The search seeks, among 12 crystals of space group Cmmm, one with a density of 9.997 g/cm³ to within 0.400 g/cm³, calculating each candidate in turn with PBE in SIESTA. For each candidate the mean atomic mass is known beforehand:

| candidate | mean atomic mass (u) |
|---|---|
| NbRu | 97.0 |
| BiSbSe2O2 | 86.8 |
| NbMoO4 | 42.1 |
| Co2NiRu | 69.4 |
| TaNb3W4 | 149.4 |
| Rb2YTe2F | 89.0 |
| TiSnS4 | 49.1 |
| NbMoS4 | 52.8 |
| TiWO4 | 49.3 |
| HfSn3O8 | 55.2 |
| WMo | 139.9 |
| YAg2Te2F | 96.5 |

Earlier results for crystals of space group Cmmm show that those with a higher mean atomic mass mostly have a higher density, which guides the choice of candidates. The first candidate, NbMoS4, gives a density of 4.465 g/cm³. Too low, so the search turns to a higher mean atomic mass, choosing NbRu (97.0 u), which gives 10.041 g/cm³. It is thus the crystal sought, found after two runs.